**Adjusting the biaxial strain in its plane to obtain a chosen minimum direct gap for WMoS4 (single layer)**

To find out at which biaxial strain in its plane the minimum direct gap of WMoS4 (single layer) equals 1.780 eV to within 0.010 eV, a series of PBE calculations was run in GPAW. Only the settings -1, 0, +1 and +2 % were available for the runs.

The search begins at 0 %, where the result is 1.702 eV. This value is lower than the target, and to find out which way to go a second run was made at +1 %, which gives 1.601 eV. The last two runs give a straight line that meets the target at roughly −0.8 %, and the run at the closest available setting, −1 %, gives 1.786 eV. Since this result lies within the tolerance, the search was complete after three runs.